Which of 14 crystals that contain zirconium has a band gap of 3.47 eV, within 0.20 eV? To answer this, we calculate the band gap of one candidate after another with PBEsol in the unnamed plane-wave code. The shortest interatomic distance of each candidate is known from earlier calculations and is listed in the following table.

```
candidate,structure,shortest distance (Å)
SrZrO3,Imma,2.088
ZrSi,rock salt,2.671
SrZrO3,I4/mcm,2.081
ZrSiO4,I4_1/amd,1.630
SrZrO3,P4mm,2.004
Sr3Zr2O7,I4/mmm,2.061
Zr2Ir,I4/mcm,2.786
ZrSi,Cmcm,2.432
ZrCl4,P2/c,2.317
ZrO2,Pca2_1,2.035
ZrO2,P4_2/nmc,2.074
ZrP,P6_3/mmc,2.561
Zr2InN,P6_3/mmc,2.254
ZrV2,cubic Laves,2.566
```

The choice is guided by a tendency seen in earlier results for crystals that contain zirconium: a larger shortest interatomic distance mostly goes with a smaller band gap.

We begin with Zr2Ir, for which the calculation gives 0.00 eV. The result falls short of the target. We therefore turn to Zr2InN, whose shortest interatomic distance is smaller at 2.254 Å, and obtain 0.00 eV. The value lies below the target, which points to a crystal with a smaller shortest interatomic distance. For ZrSiO4, with 1.630 Å, the result is 4.71 eV. As the result is too high, we proceed to ZrO2 (Pca2_1), whose shortest interatomic distance of 2.035 Å is larger. The calculation gives 3.86 eV. Too high a value calls for a larger shortest interatomic distance. The next candidate is SrZrO3 (Imma), at 2.088 Å, and it yields 3.59 eV. This meets the requirement, and the search is complete after five runs.